## A crystal with a chosen Young's modulus among crystals of space group R3m

Among 13 crystals of space group R3m, we search for a Young's modulus of 84.7 GPa, with a tolerance of 8.0 GPa. The Young's modulus is calculated for one candidate after another, with MACE-MPA-0 in MACE 0.3.16. The table below lists the mean nearest-neighbour distance of each candidate. These values come from earlier calculations.

```json
[
  {"candidate": "Ti3NbCo8", "mean nearest-neighbour distance (Å)": 2.49},
  {"candidate": "Ge4Te3S", "mean nearest-neighbour distance (Å)": 2.68},
  {"candidate": "Ga4InSbP4", "mean nearest-neighbour distance (Å)": 2.43},
  {"candidate": "Zn4CdHg3Se8", "mean nearest-neighbour distance (Å)": 2.54},
  {"candidate": "Al2In3As4P", "mean nearest-neighbour distance (Å)": 2.52},
  {"candidate": "Ni2CuRu", "mean nearest-neighbour distance (Å)": 2.52},
  {"candidate": "Li4Au2SnPb", "mean nearest-neighbour distance (Å)": 2.81},
  {"candidate": "InAgAsCl", "mean nearest-neighbour distance (Å)": 2.61},
  {"candidate": "GaAlAs2", "mean nearest-neighbour distance (Å)": 2.48},
  {"candidate": "Cd2AgAuSb2", "mean nearest-neighbour distance (Å)": 2.88},
  {"candidate": "TlCdSbS", "mean nearest-neighbour distance (Å)": 2.73},
  {"candidate": "KScPBr", "mean nearest-neighbour distance (Å)": 2.87},
  {"candidate": "ZnSiN2", "mean nearest-neighbour distance (Å)": 1.79}
]
```

Earlier results for crystals of space group R3m show a trend. Those with a larger mean nearest-neighbour distance mostly have a lower Young's modulus. I used this to choose the next candidate.

The search begins with TlCdSbS. Its Young's modulus is 32.9 GPa. The value is too low, so the next crystal needs a smaller mean nearest-neighbour distance. We try Zn4CdHg3Se8 (2.54 Å) and get 44.5 GPa. Fitting a straight line to the last two results, we expect the target at a mean nearest-neighbour distance of about 1.88 Å. The best match left is ZnSiN2, with 1.79 Å. This gives 221.0 GPa. A linear estimate from the last two results gives a mean nearest-neighbour distance of about 2.37 Å. Ga4InSbP4 is the closest of the remaining candidates, with 2.43 Å. It gives 84.5 GPa. That matches the target of 84.7 GPa within the tolerance. The search ends with this crystal.